I wanted to find the biaxial strain in the (11-20) plane at which the strain normal to the plane of Ti2InC (P6_3/mmc) reaches -0.70 %, within 0.07 %, using PET-OMAD-S calculations in UPET. In this setup, runs are possible only at -1.5, -0.75, +0.75 and +1.5 %.

Starting point: +0.75 %, result -0.37 %. At this point the result is too high. I know that a crystal that is stretched in a plane usually gets thinner across it, so the next setting to try is +1.5 %. It gave -0.72 %. The result lies within the tolerance of the target, so no further runs are needed.